The target is a minimum direct gap of 2.675 eV for Al3InN4 (P-43m), with a tolerance of 0.008 eV. The setting to be varied is the pressure. All runs use PBE+D4 in CP2K. A prior relaxation with PBE provided the crystal structures. The choice of setting is limited. A run can be made at 0, 1.5, 3 and 4.5 GPa only.

The first setting is 0 GPa. It gives 2.513 eV. The value from the first run is too low. That run used the outermost setting, so nothing lies further in that direction. We therefore turn to 3 GPa, and obtain 2.625 eV.

On a linear estimate, the target lies at about 4.3 GPa. The nearest setting we can use is 4.5 GPa. There the value is 2.678 eV. That value falls within the tolerance, and the search stops here.